## Tuning the volume per atom of Zn3Hg2Te5 (I-4m2) by biaxial strain in the (001) plane

At which biaxial strain in the (001) plane does the volume per atom of Zn3Hg2Te5 (I-4m2) reach 30.4 Å³, within 0.1 Å³? We answer this with calculations using PBEsol in SIESTA 5.4.2. The available settings are -3, -1.5, 0, +1.5 and +3 %. Values between them cannot be run.

The first setting tried is 0 %, which gives 31.1 Å³.

At this point the result is too high. It is known that stretching a crystal usually gives it more volume. Applying this, the next setting is -3 %, and the run gives 30.4 Å³. The result meets the target of 30.4 Å³ within the tolerance. The search stops here.